The target is a mean nearest-neighbour distance of 2.184 Å for HfTiN2 (P4/mmm), with a tolerance of 0.001 Å. The setting to be varied is the biaxial strain in the (100) plane. All runs use PET-OMat-S in UPET. The choice of setting is limited. A run can be made at -1, -0.5, 0, +0.5 and +1 % only.

The first run, at 0 %, gives 2.206 Å.

So far the result is too high. It is known that stretching a crystal usually moves its atoms apart. The search therefore moves to -1 %. The value there is 2.184 Å.

The run at -1 % gives 2.184 Å, which meets the target of 2.184 Å. This required two runs.